Among 13 crystals of space group P3m1, I searched for a minimum direct gap of 0.8 eV within 0.1 eV, running PBEsol in the unnamed code for one candidate at a time. Each candidate already has a calculated formation energy from earlier work. These are the values:

<table>
<tr><th>candidate</th><th>formation energy (eV/atom)</th></tr>
<tr><td>Zn3Te2S</td><td>-0.4782</td></tr>
<tr><td>HfSiSn2O8</td><td>-2.0957</td></tr>
<tr><td>MgZn2Te3</td><td>-0.5243</td></tr>
<tr><td>In6AsP5</td><td>-0.2023</td></tr>
<tr><td>Zn6Te3Se2S</td><td>-0.5113</td></tr>
<tr><td>CdZnS2</td><td>-0.7062</td></tr>
<tr><td>Mg2AsI</td><td>-0.6432</td></tr>
<tr><td>AlB2Sb2As</td><td>0.1658</td></tr>
<tr><td>AlAgO2</td><td>-1.9432</td></tr>
<tr><td>Al2GaSb2As</td><td>-0.1921</td></tr>
<tr><td>Zn4TeSe3</td><td>-0.5767</td></tr>
<tr><td>Zn3PbS4</td><td>-0.6518</td></tr>
<tr><td>Ge3TeSeS</td><td>-0.1924</td></tr>
</table>

Earlier results for crystals of space group P3m1 show that those with a higher formation energy mostly have a smaller minimum direct gap. That guides the choice here. Zn3PbS4 first: 1.2 eV. Above target, so the next candidate has a higher formation energy: In6AsP5 at -0.2023 eV/atom. It gives 0.3 eV. A straight line through the last two results puts the target at a formation energy of about -0.4520 eV/atom. The closest remaining candidate is Zn3Te2S (-0.4782 eV/atom), which gives 0.4 eV. Below target, so the next candidate has a lower formation energy: Mg2AsI at -0.6432 eV/atom. It gives 0.8 eV. That is close enough to 0.8 eV to be within the tolerance, so this crystal is the one sought.